We look for the biaxial strain in the (001) plane at which Ni2PdPtSi4 (Pm) has a density of 8.09 g/cm³ (to within 0.01 g/cm³), using PET-OMat-S in UPET. Runs can be performed at -1.6, -0.8, 0, +0.8 and +1.6 %, but not at any intermediate setting.

The first calculation, at 0 %, yields 8.03 g/cm³. The value we have is too low, and stretching a crystal usually lowers its density. This places the next run at -1.6 %, which returns 8.14 g/cm³.

The last two runs suggest, on a straight line, a setting of about -0.87 %. We use -0.8 % and get 8.08 g/cm³. This is within the tolerance, so the search ends here after three runs.